GaInSe2 (single layer): setting the film height by means of biaxial strain in its plane

The question addressed here is which biaxial strain in its plane gives GaInSe2 (single layer) a film height of 5.046 Å, with a tolerance of 0.009 Å. The answer is obtained from PBEsol calculations in GPAW 26.7.0. The set of admissible settings is restricted to 0, +1.2, +2.4 and +4.8 %.

The first run, at 0 %, gives 5.095 Å.

At the extreme setting used first, the computed value is too high. The remaining settings lie on a single side, and +1.2 % is taken next. It gives 5.049 Å.

This is sufficiently close to 5.046 Å, and the search concludes at this point.